**The ionisation energy of films with (100) faces and the search for a target value**

This part of the report searches 12 films with (100) faces for one with an ionisation energy of 5.5 eV, within 0.1 eV, and the ionisation energy of each candidate is calculated in turn with PBE+D3(BJ) in VASP. Before these calculations, the structures of the crystals had been relaxed with a different method, PBEsol.

The table below gives the band gap for each candidate, taken from earlier calculations.

| candidate | crystal structure | film | band gap (eV) |
|---|---|---|---|
| NaZnP(100) | P4/nmm | 8.0 Å | 0.71 |
| ZnHg2Te2Se(100) | Imm2 | 6.6 Å | 0.80 |
| LiCuS2(100) | Pnnm | 11.7 Å | 0.65 |
| Li3SbO4(100) | I4/mmm | 10.4 Å | 1.78 |
| BeO(100) | P4_2/mnm | 11.5 Å | 5.84 |
| KC(100) | Immm | 9.3 Å | 2.82 |
| SiO2(100) | P4_32_12 | 5.0 Å | 5.78 |
| BaZnAsF(100) | P4/nmm | 6.3 Å | 0.65 |
| AlGa2SbAs2(100) | Imm2 | 8.3 Å | 0.73 |
| SiGeO4(100) | Pmn2_1 | 8.4 Å | 1.12 |
| Mg2Ge3O8(100) | – | 10 Å, Mg at the surface | 3.20 |
| Rb2S3(100) | Cmc2_1 | 3.7 Å | 1.68 |

The choice of candidates was guided by earlier results for films with (100) faces, which show that those with a larger band gap mostly have a higher ionisation energy as well.

The search begins with AlGa2SbAs2(100), for which the calculation gives 4.7 eV. Because the last result is too low, Rb2S3(100) was taken next, as its band gap of 1.68 eV is larger, and the calculation gives 4.6 eV. Contrary to the rule of thumb, the result for Rb2S3(100) went away from the target, showing that the band gap is not all that counts, and so the search carries on. Because the last result is too low, KC(100) was taken next, as its band gap of 2.82 eV is larger, and the calculation gives 3.8 eV. The value for KC(100) moved away from the target instead of toward it, so the band gap is not the whole story, and further candidates were tried. Since the result is too low, I chose a crystal with a larger band gap next, namely SiO2(100) (5.78 eV), and it gives 8.6 eV. Since the result is too high, I chose a crystal with a smaller band gap next, namely Mg2Ge3O8(100) (3.20 eV), and it gives 5.5 eV. Since this result lies within the tolerance, this crystal is the one being looked for, and the search was complete after five runs.